### Searching over biaxial strain in the (0001) plane for a target volume per atom in BN (P6_3/mmc)

For BN (P6_3/mmc) I wanted the biaxial strain in the (0001) plane at which the volume per atom reaches 9.11 Å³, within 0.04 Å³. I searched for it with rev-vdW-DF2 calculations in VASP. The settings are limited to -2, -1, 0, +1 and +2 %, so any run has to use one of them.

My first run was at +2 %. It gave 9.32 Å³.
At this point the result was too high. It is known that stretching a crystal usually gives it more volume, and that told me which side to search on. The next setting was +1 %, with a result of 9.13 Å³.
Since this lies within the tolerance, no further runs were needed. The search took two runs in total.